Which of 8 sheets that contain chlorine has an ionisation energy of 8.868 eV, within 0.100 eV? The ionisation energy is calculated for one candidate at a time with HSE06@PBE in GPAW. Before these calculations, the structures had been relaxed with rev-vdW-DF2, which is a different method. Each candidate's band gap is known from earlier calculations. The values are:

| candidate | form | band gap (eV) |
|---|---|---|
| GeSnPCl | 2 layers | 1.425 |
| MgCl2 | 3 layers | 7.103 |
| CdSnCl4 | single layer | 3.918 |
| PbCl2 | single layer | 4.055 |
| ZnCl2 | 3 layers | 5.755 |
| MoCl3 | single layer | 1.654 |
| WCl2O2 | single layer | 3.325 |
| CaCl2 | 3 layers | 7.112 |

To decide which candidate to try, we use what is known about sheets that contain chlorine. Earlier results show that those with a larger band gap mostly have a higher ionisation energy.

The first candidate is PbCl2. Its ionisation energy comes out as 8.049 eV.

The value is short of the target, so a crystal with a larger band gap comes next. For ZnCl2, with 5.755 eV, the result is 8.844 eV.

No further crystals need to be checked, because this result is within the tolerance. This crystal is the one that was looked for.